At which share of Ga replaced by Al does GaAs (zinc blende) have a band gap of 1.398 eV, to within 0.040 eV? Calculations with HSE06 in VASP 6.6.1 are used to answer this. Before these calculations, all structures were relaxed with PBEsol. For now, the runs are limited to the settings 0, 25, 50, 75 and 100 %.

The search begins at 100 %, which gives 2.122 eV.
Starting from an end setting gave a result that is too high. The search therefore proceeds in the one direction left open, to 75 %, where the result is 1.921 eV.
Following a linear estimate from the last two results, the target lies near 10 %, so the next run is at 0 %. It gives 1.406 eV.
With this result inside the tolerance, no further runs are needed.